For W3MoS8 (Imm2), the biaxial strain in the (010) plane is varied until the density equals 7.41 g/cm³ within 0.01 g/cm³. Each run is a PET-OMAD-S+D3(BJ) calculation in UPET. Only the settings 0, +0.75, +1.5 and +2.25 % can be run.

At 0 %, the first result is 7.60 g/cm³. Value so far: too high. Known behaviour: stretching a crystal usually lowers its density. Next setting: +0.75 %, result 7.50 g/cm³. Drawing a straight line through the last two points puts the target near +1.43 %. The run at +1.5 %, the closest available setting, gives 7.41 g/cm³. This is within tolerance of the target, and the search ends.